**Screening crystals that contain calcium for a chosen degree of spin polarisation near the Fermi level**

Which of 10 crystals that contain calcium reaches a degree of spin polarisation near the Fermi level of 28 %, within 3 %? Each candidate is calculated in turn with PBEsol in SIESTA. The calculations start from structures relaxed earlier with PBE.

For all candidates, the mean atomic mass is known in advance:

\begin{tabular}{lrr}
\hline
candidate & structure & mean atomic mass (u) \\
\hline
CaCoCO2 & P4/mmm & 28.6 \\
Ca3TiAs2C & P-6m2 & 47.1 \\
Ca2VMnO6 & P4/mmm & 28.2 \\
BaCaV2O6 & P4/mmm & 37.5 \\
CaV2PbO6 & P4/mmm & 44.5 \\
Ca2CrO4 & I4/mmm & 28.0 \\
CaMgV2P4 & P4/mmm & 36.3 \\
Ca2FeMoBi4 & P-4m2 & 133.5 \\
SrCaV2O6 & P4/mmm & 32.6 \\
Ca2TiCrO6 & P4/mmm & 27.6 \\
\hline
\end{tabular}

Among crystals that contain calcium, a higher mean atomic mass has mostly come with a lower degree of spin polarisation near the Fermi level in earlier results, which guides the selection.

The search starts with Ca2CrO4, which gives 90 %.

Since the result lies above the target, the next candidate should have a higher mean atomic mass. The choice is Ca3TiAs2C (47.1 u), giving 14 %.

The last two results, joined by a straight line, point to a mean atomic mass of about 43.6 u. Of the remaining crystals, CaV2PbO6, with 44.5 u, is closest and gives 10 %.

Against expectation from the mean atomic mass, the result for CaV2PbO6 lies further from the target. Further candidates follow. Since the result is too low, Ca2VMnO6 is taken next, with its lower mean atomic mass of 28.2 u. It gives 27 %.

This is the crystal in question, and no further candidates need be examined.